**Controlling the effective hole mass of CsCu2I3 (Cmcm) by biaxial strain in the (010) plane**

Calculations with r2SCAN in VASP serve to find the biaxial strain in the (010) plane that brings the effective hole mass of CsCu2I3 (Cmcm) to 1.586 mₑ, to within 0.008 mₑ. Calculations are available only at 0, +0.75, +1.5 and +2.25 %, so the answer must be chosen from these settings.

At 0 %, the starting point, the result is 1.551 mₑ.

The opening run, at the outermost setting, returned a value that is too low. The remaining candidates all lie on one side of it, so +1.5 % follows, with a result of 1.611 mₑ.

A linear estimate places the target at about +0.88 %. At +0.75 %, the nearest available setting, the result is 1.573 mₑ.

Neither +0.75 % nor +1.5 % reaches 1.586 mₑ within the tolerance, although their results enclose it and the two settings are neighbours. The better of them is +0.75 %, giving 1.573 mₑ. A straight line between their results meets the target at about +1.01 %.